Question: which of 13 crystals that contain fluorine has a minimum direct gap of 3.9 eV, within 0.2 eV? We calculate the minimum direct gap with WC in GPAW 26.7.0, one candidate at a time. For every candidate, the formation energy is available from earlier calculations. They are listed below.

```
candidate	formation energy (eV/atom)
SrCdF4 (P4/mmm)	-3.01
Sc3C2F (P-3m1)	-1.38
SrMgF4 (P4/mmm)	-3.56
SnF3 (Fm-3m)	-2.40
Cd2HgF6 (P-3m1)	-1.90
SrCaF4 (P4/mmm)	-3.92
LaH2F (P6/mmm)	-1.64
BaSrF4 (P4/mmm)	-3.88
ZnCd2F6 (P-3m1)	-2.13
PbF3 (Fm-3m)	-2.09
MgCd2F6 (P-3m1)	-2.54
SiF3 (Fm-3m)	-2.56
GeF3 (Fm-3m)	-2.27
```

Earlier results on crystals that contain fluorine link the two properties. Where the formation energy is higher, the minimum direct gap is mostly smaller, and this guides which candidate to try.

Starting with PbF3, we get a minimum direct gap of 2.4 eV. The value falls short. A lower formation energy should help, so SiF3, at -2.56 eV/atom. It gives 4.3 eV. Linear estimate from the last two results: a formation energy of about -2.46 eV/atom. The closest remaining candidate is SnF3 (-2.40 eV/atom). Result: 3.2 eV. On a straight line through the last two points, the target needs a formation energy of roughly -2.50 eV/atom. Nearest among those left: MgCd2F6, at -2.54 eV/atom. It gives 3.8 eV. This crystal meets the condition, and the search ends here.